The aim is to find the biaxial strain in the (001) plane at which Cr2AgTe4 (spinel) has an in-plane stress of 0.62 GPa (tolerance 0.06 GPa). Calculations were run with PBEsol in VASP. The available settings are limited to -1, -0.5, +0.5 and +1 %.

Run 1 is at +0.5 % and gives 0.32 GPa. The current value is too low, and more stretching needs more tensile stress. The search therefore continued with +1 %, which produced 0.64 GPa. The result at +1 %, 0.64 GPa, is within tolerance. In total, two runs were needed.